### Thickness of a film with (10-10) faces and the surface energy of GaAs (wurtzite)

At which thickness of a film with (10-10) faces does the surface energy of GaAs (wurtzite) reach 0.617 J/m², within 0.001 J/m²? Calculations with PBEsol in SIESTA 5.4.2 answer this. The available settings are 3.4, 6.9, 10.3 and 13.7 Å. No others can be used.

We start at 6.9 Å. The result is 0.601 J/m².

This is too low. One run does not show which way to go. So a second run is made at 13.7 Å. It gives 0.617 J/m².

This is within the tolerance, and the search ends.